The question is this. At what share of In replaced by Al does the band gap of GaIn4P5 (R3m) reach 1.476 eV, within 0.030 eV? We answer it with PBE calculations in the unnamed plane-wave code. The available settings are 0, 25, 50, 87.5 and 100 %. No others can be run.

The first run is at 100 %. It gives 1.567 eV.

Starting at an extreme setting gave a value that was too high. Only one direction is now open. The next run uses 87.5 % and returns 1.486 eV.

At 87.5 % the result, 1.486 eV, is on target. We stop here, after two runs.